We search for the biaxial strain in the (0001) plane that brings the density of SiGe4Sn3 (R3) to 5.392 g/cm³ ± 0.010 g/cm³. All runs use PBE in CP2K. The choice of setting is limited to -1, 0, +1 and +2 %.

The first run, at 0 %, gives 5.461 g/cm³.

The value so far is too high. Since stretching a crystal usually lowers its density, the next setting is +1 %. It gives 5.391 g/cm³.

This lies within the tolerance. The search stops here, after two runs.

By interpolation, a value of exactly 5.392 g/cm³ corresponds to about +0.99 %.